Matching a desired surface energy within a set of films with (10-10) faces

To find a crystal among 9 films with (10-10) faces whose surface energy is 0.361 J/m², within 0.050 J/m², we run PET-MAD-S 1.6 calculations in UPET for one candidate at a time. Earlier calculations give the mean nearest-neighbour distance for every candidate, as listed in the following table.

| candidate | crystal structure | film | mean nearest-neighbour distance (Å) |
|---|---|---|---|
| In(10-10) | R-3m | 9.3 Å | 3.13 |
| InSb(10-10) | wurtzite | 8.0 Å | 2.79 |
| GaN(10-10) | wurtzite | 5.6 Å | 1.84 |
| AlCd(10-10) | R-3m | 4.3 Å | 2.82 |
| SrMg2(10-10) | P6_3/mmc | 11.1 Å | 3.32 |
| CdAuSn2(10-10) | P-3m1 | 3.9 Å | 2.79 |
| AlGa3In2As6(10-10) | P31m | 12.3 Å | 2.47 |
| Al(10-10) | hcp | 4.9 Å | 2.72 |
| Ta2WN3(10-10) | P-62m | 13.4 Å | 2.02 |

Earlier results help here. Among films with (10-10) faces, those whose mean nearest-neighbour distance is larger mostly have a surface energy that is lower, and this guides the choice.

For AlCd(10-10), the first candidate, the result is 0.692 J/m². Since the result is too high, we move to In(10-10), whose mean nearest-neighbour distance of 3.13 Å is larger. Its result is 0.368 J/m². It matches the target of 0.361 J/m², and the search stops with this crystal.